At which share of Pt replaced by Sb does the lattice parameter a of PtTeSe (P3m1) reach 3.91 Å, within 0.01 Å? We answer this with PBEsol calculations in VASP. Only the settings 0, 11.11, 16.67 and 25 % are available, so the search is limited to these values.

The first run, at 16.67 %, gives 3.94 Å.

Too high so far. To learn which way to move, we add a run at 0 %, which gives 3.91 Å. That result is close enough to the target of 3.91 Å, and we stop after two runs.